Aim: the strain along [001] under uniaxial stress that brings the band gap of ZnCdSnO4 (Pmma) to 0.425 eV, within 0.010 eV. Method: PBEsol in GPAW. I can run the calculations only at the following settings: -1.5, 0, +1.5 and +3 %.

The first run, at 0 %, gives 0.502 eV. The value is too high, but I do not yet know the direction. At +1.5 %, I obtain 0.423 eV. This meets the target of 0.425 eV: at +1.5 %, the value is 0.423 eV. The search took two runs.